Which of 15 crystals of space group P-3m1 has a maximum zone-centre phonon frequency without LO shift of 229.44 cm⁻¹, within 30.00 cm⁻¹? The maximum zone-centre phonon frequency without LO shift is calculated with r2SCAN+D3(BJ) in VASP, one candidate at a time. From earlier calculations, the volume per atom is already known for each candidate:

```
candidate,volume per atom (Å³)
ZrSnTe4,31.9
In2SeS,28.0
BTe,21.0
Mg2Al2Te2S3,23.8
Mg3P2,18.9
BeTe,23.4
BSe,16.2
WTeSe,22.9
ZrSnS4,22.8
Ga2SeS,23.0
SiH,15.9
ZrTiS4,20.9
BS,13.8
Al2SeS,23.2
HfSnSe4,25.7
```

In earlier results for crystals of space group P-3m1, crystals with a larger volume per atom mostly show a lower maximum zone-centre phonon frequency without LO shift. That is the rule used here to select candidates.

We start with ZrSnS4. Its maximum zone-centre phonon frequency without LO shift comes out as 360.99 cm⁻¹.

That is too high, so the next candidate should have a larger volume per atom: Mg2Al2Te2S3, with 23.8 Å³. It gives 576.18 cm⁻¹.

Contrary to the rule of thumb, the result for Mg2Al2Te2S3 lies further from the target, which shows that volume per atom is not all that matters. We carry on. With the value above the target, In2SeS is chosen for its larger volume per atom of 28.0 Å³. It yields 281.63 cm⁻¹.

Since the result is too high, we pick a crystal with a larger volume per atom, namely ZrSnTe4 (31.9 Å³), and get 212.00 cm⁻¹.

The search among the candidates therefore ends with this crystal, whose result lies within the tolerance.